Tuning the effective hole mass of Cs2Sn2Br3Cl3 (Pmm2) by biaxial strain in the (001) plane

Runs with r2SCAN in VASP 6.6.1 determine at which biaxial strain in the (001) plane the effective hole mass of Cs2Sn2Br3Cl3 (Pmm2) comes to 0.182 mₑ, within 0.004 mₑ. The available settings are limited to -2.4, -1.2, 0, +1.2 and +2.4 %.

First run at −1.2 %: 0.109 mₑ. Too low. With one run the direction is unknown, so a second run is made at −2.4 %: 0.095 mₑ. The last step went the wrong way. On the other side, 0 % gives 0.130 mₑ. By a straight line through the last two runs, the target lies near +3.6 %. At +2.4 %, the nearest available setting, the result is 0.180 mₑ. The result is within the tolerance, and the search stops.